The strain normal to the plane of TaMo3Se8 (P-6m2) as a function of biaxial strain in the (0001) plane

At which biaxial strain in the (0001) plane does the strain normal to the plane of TaMo3Se8 (P-6m2) come to −0.4 %, within 0.1 %? I answered this with rev-vdW-DF2 calculations in VASP. The settings are limited to -1.6, -0.8, +0.8 and +1.6 %, so any run has to use one of them.

The search began at −1.6 %, with a result of 0.7 %.

The value so far is too high. Since a crystal that is stretched in a plane usually gets thinner across it, I moved to −0.8 %, which gave 0.4 %.

A linear estimate from the last two runs points to about +1.33 %. I used +1.6 %, the closest available setting, and it gave −0.7 %.

Following a straight line through the last two runs leads to about +0.95 %. The nearest available setting, +0.8 %, gave −0.4 %.

Since this lies within the tolerance, no further runs were needed. The search took four runs in total.